The task is to identify, from 11 crystals of space group P4/mmm that contain tungsten, a crystal whose elastic constant C44 equals 38.13 GPa within 5.00 GPa. I proceed candidate by candidate, calculating the elastic constant C44 with r2SCAN in the unnamed plane-wave code. For each candidate I already have the formation energy from previous calculations, which the following table lists.

```
candidate  formation energy (eV/atom)
TiIr2W                         -0.570
AgIr2W                          0.008
PtWMo2                         -0.048
Al5RhWMo                       -0.198
WMoSi2Ge2                      -0.171
Nb5Cr4W                         0.153
Ta2CuW                          0.038
TiTaW2                          0.013
Ta2IrW                         -0.356
CuIr2W                         -0.115
Al5AgWMo                       -0.100
```

Earlier results for crystals of space group P4/mmm that contain tungsten show that those with a higher formation energy mostly have a lower elastic constant C44. I use this to guide the choice of the next candidate.

I began with WMoSi2Ge2, for which the elastic constant C44 comes out as 190.40 GPa. Too high. The next choice is therefore Ta2CuW, with a higher formation energy of 0.038 eV/atom. Its result is 55.95 GPa. This is too high, so I turned to a crystal with a higher formation energy: Nb5Cr4W, whose formation energy is 0.153 eV/atom. It gives 34.76 GPa. That matches the target of 38.13 GPa, and the search among the crystals is complete.